### Finding the biaxial strain in its plane that gives WPI (single layer) a chosen film height

At which biaxial strain in its plane does the film height of WPI (single layer) reach 3.42 Å, within 0.01 Å? Calculations with PBE in the unnamed plane-wave code answer this. Calculations are available only at the following settings: -3, -1.5, 0, +1.5 and +3 %.

A first run at 0 % yields 3.47 Å. The value is too high. Since one run cannot tell us in which direction to move, we try a second setting, -1.5 %, and obtain 3.51 Å. If we draw a straight line through the last two results, it meets the target near +1.9 %. We run at +1.5 %, the closest setting available, and obtain 3.42 Å. This lies close enough to the target, and we stop here.